The task is to find, among 9 crystals of four elements, a crystal whose bulk modulus is 175 GPa to within 5 GPa. Each candidate is calculated separately using SevenNet with SevenNet-0+D3(BJ). Earlier calculations already provide the formation energy of each candidate. I list these values here.

| candidate | structure | formation energy (eV/atom) |
|---|---|---|
| SiGe3N4O2 | P1 | -0.9248 |
| GaIn4Sb3As2 | Cm | -0.0926 |
| Ba2TaAsO6 | Fm-3m | -2.5496 |
| Li8SiGeO8 | Amm2 | -2.2989 |
| ZrSn2PbO8 | Cmm2 | -1.9507 |
| Sb4Te2Se3S | Cm | -0.2639 |
| ScAl2InO6 | R3 | -2.8540 |
| Y2TaNbO8 | P-1 | -3.1737 |
| ZnAlAsSe | R3m | -0.5452 |

I used a trend from earlier results for crystals of four elements. Those with a higher formation energy mostly have a lower bulk modulus. The first candidate is Ba2TaAsO6, with a bulk modulus of 158 GPa. The value is too low. So the next pick is ScAl2InO6, whose formation energy is lower, at -2.8540 eV/atom. It gives 179 GPa. This crystal meets the target of 175 GPa, and I stopped the search here.